Here we search for the biaxial strain in the (0001) plane that brings the density of WMo2Te2Se2S2 (P3m1) to 7.644 g/cm³ within 0.020 g/cm³, using PET-OMat-S+D3(BJ) in UPET. The available settings are -3, -2, -1 and 0 %, and no others can be used for a run.

The first run, at 0 %, gives 7.539 g/cm³. So far the result is too low. We know that stretching a crystal usually lowers its density, and this tells us which side to move to. The next setting is -2 %, and it gives 7.779 g/cm³.

From the last two runs, a straight line suggests -0.9 %. We take the nearest available setting, -1 %, and obtain 7.658 g/cm³. With this, we are within the tolerance of the target, and no further runs are needed.

All the runs above appear in the table below, in the order in which they were performed.

```
strain (%)  density (g/cm³)
0                     7.539
-2                    7.779
-1                    7.658
```